Calculations (PBE, FLEUR) are used to find at which biaxial strain in its plane the density of states at the Fermi level of NbS2 (single layer) equals 0.89 states/eV per atom, to within 0.01 states/eV per atom. Prior to these calculations, all structures had been relaxed with PBEsol. The available settings are limited to 0, +1, +2 and +3 %.

The search begins at +3 %, which gives 1.05 states/eV per atom. Since the first run, at the outermost setting, came out too high, the search is confined to the settings on one side of it. The next run, at +1 %, gave 0.93 states/eV per atom. The last two runs, joined by a straight line, put the target near +0.3 %. At 0 %, the nearest available setting, 0.89 states/eV per atom is obtained. This is within the tolerance, and the search ends.

A record of all runs, in chronological order, is given below.

| strain (%) | DOS at the Fermi level (states/eV per atom) |
|---|---|
| 3 | 1.05 |
| 1 | 0.93 |
| 0 | 0.89 |